Target lattice parameter c of CoNi3Si2Ge2 (Pm): scan over share of Ni replaced by Pd

Calculations with PBE in GPAW were used to find the share of Ni replaced by Pd giving CoNi3Si2Ge2 (Pm) a lattice parameter c of 6.12 Å, within 0.02 Å. Only the settings 0, 33.3, 66.7 and 100 % were available for the runs.

The run at 100 % came first and gave 6.18 Å. With the first run already at the end of the available settings and its result too high, only one side was left to search. The run at 33.3 % followed and gave 5.97 Å. The last two runs, joined by a straight line, met the target near 81 %. The next run used 66.7 %, as near as was available, and gave 6.11 Å. With this the target was reached within the tolerance. The search took three runs in total.